# Candidates among crystals of space group P3m1 that contain sulfur with a prescribed effective hole mass

Sought: a crystal among 16 crystals of space group P3m1 that contain sulfur whose effective hole mass is 0.312 mₑ, within 0.010 mₑ. The effective hole mass is obtained with GLLB-SC in GPAW, for one candidate at a time. Relaxation of the crystal structures had been carried out with PBEsol in advance.

The following table lists the candidates together with their minimum direct gap, taken from earlier calculations.

| candidate | minimum direct gap (eV) |
|---|---|
| Cd3HgSeS3 | 1.28 |
| Be2HgS3 | 2.24 |
| MgCdSeS | 3.25 |
| MgZnHg2S4 | 1.09 |
| MgZn5Te2S4 | 0.92 |
| Ca2Zn2SeS3 | 2.84 |
| Zn3Cd3SeS5 | 2.39 |
| Zn2Cd4SeS5 | 1.76 |
| Mg3HgSeS3 | 2.55 |
| Pb6Te3Se2S | 1.64 |
| ZnHgPbS3 | 1.90 |
| Mg2HgS3 | 2.38 |
| Zn2SnS3 | 1.74 |
| Zn3Te2S | 1.01 |
| MgZn5Te3S3 | 1.11 |
| Mg3CdSeS3 | 3.99 |

For crystals of space group P3m1 that contain sulfur, earlier results indicate that the minimum direct gap and the effective hole mass mostly rise together. Candidates were therefore chosen on this basis. The first candidate is Mg3HgSeS3, and its effective hole mass comes out as 0.521 mₑ. With the result too high, MgZn5Te3S3 is taken next, as its minimum direct gap of 1.11 eV is smaller. It gives 0.306 mₑ. The target 0.312 mₑ is thereby met, so this crystal was taken as the one looked for.